## A crystal with a chosen longitudinal speed of sound among crystals of three elements

To find, among 11 crystals of three elements, the one with a longitudinal speed of sound of 7.3 km/s, within 0.1 km/s, I calculated the candidates one by one using MACE-MPA-0 in MACE.

For each candidate, the mean nearest-neighbour distance is known from earlier calculations. Here they are:

| candidate | mean nearest-neighbour distance (Å) |
|---|---|
| Al5CoPt (Cm) | 2.5401 |
| LaNi4Pd (Cmmm) | 2.5364 |
| CoNiB2 (P2_1/m) | 1.9548 |
| Ni2CuIr (Pmmm) | 2.5757 |
| AlGaAu (P4mm) | 2.5826 |
| ZrRu2Mo (P4/mmm) | 2.7438 |
| HfNbN (P3m1) | 2.2127 |
| MgHfO3 (R-3) | 2.0509 |
| CaNi3C (Pm-3m) | 2.1409 |
| WGeSn (C2/m) | 2.7546 |
| V3InN4 (Pm-3m) | 2.1714 |

Since earlier results for crystals of three elements show that a larger mean nearest-neighbour distance mostly comes with a lower longitudinal speed of sound, I let this guide the choice. My first choice was AlGaAu, and its longitudinal speed of sound turned out to be 3.1 km/s. Being too low, the result pointed to a crystal with a smaller mean nearest-neighbour distance. That was CoNiB2, at 1.9548 Å, with a result of 7.5 km/s. From a straight line through the last two results I estimated a mean nearest-neighbour distance of about 1.9833 Å, and MgHfO3, at 2.0509 Å, was the closest one still untried. Its result was 5.8 km/s. We have now finished three runs without finding a suitable crystal. Taken together, the search rule and the results suggest a mean nearest-neighbour distance somewhere between 1.9548 Å and 2.0509 Å, with 7.3 km/s as the value we were after, but there is no candidate left to try in that range. For reference, the closest value came from CoNiB2, which gave 7.5 km/s.